We sought to identify which of 11 germanium-doped crystals has a gap between filled and empty levels of 4.4 eV, to within 0.2 eV, by calculating the gap between filled and empty levels of one candidate at a time with GFN1-xTB in tblite. Earlier calculations provide the distance to the site's neighbours of each candidate. These are collected in the following table.

| candidate | crystal structure | defect | mean distance to neighbours (Å) |
|---|---|---|---|
| Si5SnC6 | P3m1 | Ge-doped, cell of 48 atoms | 1.994 |
| Si3SnC4 | P3m1 | Ge-doped, cell of 32 atoms | 1.995 |
| SiC7 | P-42m | Ge-doped, −1% biaxial strain in the (001) plane, cell of 32 atoms | 1.825 |
| B3As2P | Imm2 | Ge-doped, cell of 30 atoms | 2.062 |
| B3AsP2 | Pmm2 | Ge-doped, cell of 24 atoms | 2.348 |
| BP | I-4m2 | Ge-doped, +1.5% biaxial strain in the (001) plane, cell of 32 atoms | 2.323 |
| Si5SnN8 | Pm | Ge-doped, cell of 28 atoms | 1.932 |
| BAs | zinc blende | Ge-doped, cell of 32 atoms | 2.068 |
| B5As2P3 | Imm2 | Ge-doped, cell of 30 atoms | 2.060 |
| Si | P6_3/mmc | Ge-doped, −1.5% biaxial strain in the (0001) plane, cell of 36 atoms | 2.447 |
| C | diamond | Ge-doped, cell of 54 atoms | 1.787 |

Among germanium-doped crystals, earlier results show that a larger distance to the site's neighbours generally goes with a smaller gap between filled and empty levels. This trend guided the choice of candidates. The first candidate, Ge-doped B5As2P3, gave a gap between filled and empty levels of 0.0 eV. With the result below the target, the search moved to Ge-doped C, whose distance to the site's neighbours is smaller at 1.787 Å, and obtained 5.6 eV. A straight line through the last two results places the target at a distance to the site's neighbours of about 1.845 Å. Of the remaining candidates, Ge-doped SiC7 (1.825 Å) comes closest, and it gave 4.5 eV. This crystal thus satisfies the target of 4.4 eV and concludes the search.